**Search over pressure for a given lattice parameter c of NbWMo2S8 (Cm)**

This section determines, by GFN1-xTB calculations in tblite, the pressure that brings the lattice parameter c of NbWMo2S8 (Cm) to 5.47 Å with a tolerance of 0.01 Å. It should be borne in mind that the workflow permits runs at 0, 1.5, 3, 4.5 and 6 GPa alone.

The search begins at 0 GPa, where the value is 5.60 Å. The value so far is too high. Since pressure usually shortens the lattice parameters, the next setting lies on the side this indicates, and 1.5 GPa gives 5.57 Å. On a linear estimate from the two most recent runs, the target lies near 6.5 GPa. A run at 6 GPa, the nearest available setting, gives 5.47 Å. That lies within tolerance of the target of 5.47 Å, and the search stops after three runs.